Target elastic constant C33 176 GPa, tolerance 10 GPa, among 9 crystals that contain titanium. Calculations one candidate at a time, PET-OMat-S in UPET. Earlier calculations give the following volume per atom for the candidates.

```
candidate  structure  volume per atom (Å³)
TiFe2RuO6         R3                  10.7
TiNbC2        P6_3mc                  12.9
TiCo8W3         P3m1                  12.1
Ti2VCN2         I4mm                   9.5
Ti4Si3Ge          R3                  15.5
TiRh2W        P4/mmm                  14.9
TiTa5C6        P-3m1                  11.1
TiSi2C3        I-4m2                  11.4
TiTaNb2         P4mm                  18.0
```

Earlier results for crystals that contain titanium show that a larger volume per atom mostly goes with a lower elastic constant C33. This guides the choice of the next candidate.

Run 1: TiFe2RuO6. Result 223 GPa.

Since the value is above the target, TiCo8W3 follows, with its larger volume per atom of 12.1 Å³. It gives 359 GPa.

TiCo8W3 does not follow the rule of thumb: its result is further from the target. Other factors besides the volume per atom play a part. A larger volume per atom should lower the result. Candidate Ti4Si3Ge (15.5 Å³) gives 212 GPa.

The result is too high. The next candidate is TiTaNb2, with a larger volume per atom of 18.0 Å³. It gives 172 GPa.

The target was 176 GPa, and this crystal meets it. Search stopped after four runs.